Which of 8 crystals of four elements has an effective hole mass of 0.26 mₑ, within 0.01 mₑ? This was determined by calculating the effective hole mass of one candidate at a time in VASP with MS0. From earlier calculations, minimum direct gap is available for every candidate and is given in the table below.

| candidate | structure | minimum direct gap (eV) |
|---|---|---|
| AlB2SbP2 | P3m1 | 1.31 |
| Al2AgAsSe2 | I-4m2 | 1.44 |
| GeSnSeS | R3m | 0.37 |
| Ga3SbAsP | Imm2 | 0.56 |
| B3SbAsP | Imm2 | 1.05 |
| Al3SbAsP | Imm2 | 1.75 |
| GaB2SbP2 | P3m1 | 1.17 |
| Sc2AgAsSe2 | I-4m2 | 1.95 |

For crystals of four elements, earlier results show that a larger minimum direct gap mostly goes with a larger effective hole mass. This was used to guide the choice.

Al2AgAsSe2 was calculated first and gives 0.42 mₑ. To bring the result down, B3SbAsP was tried, having a smaller minimum direct gap of 1.05 eV. It gives 0.26 mₑ. With the target of 0.26 mₑ matched within tolerance, the search ends at this crystal after two runs.